## Volume per atom among crystals that contain zirconium

Which of 10 crystals that contain zirconium has a volume per atom of 22.24 Å³, within 0.30 Å³? The volume per atom is calculated with PBEsol in VASP, one candidate at a time. Each candidate's mean atomic mass is known beforehand and is given here.

| candidate | structure | mean atomic mass (u) |
|---|---|---|
| Zr2TeS | R-3m | 86 |
| Zr2O | rutile | 66 |
| ZrTiSe4 | P2/m | 76 |
| Zr2C | R-3m | 65 |
| ZrAg2 | fluorite | 102 |
| ZrP2 | Pnma | 51 |
| ZrSi2 | Fddd | 49 |
| ZrIn | R-3m | 103 |
| ZrH2 | P1 | 31 |
| PbZrO3 | Amm2 | 69 |

Earlier results for crystals that contain zirconium show that those with a higher mean atomic mass mostly have a larger volume per atom. This trend guides the choice of candidates.

For the first candidate, ZrH2, the volume per atom comes out as 9.02 Å³. The value is too low, so we turn to ZrAg2, whose mean atomic mass is higher at 102 u. Its result is 22.18 Å³. This result lies within the tolerance, so this crystal is the one looked for.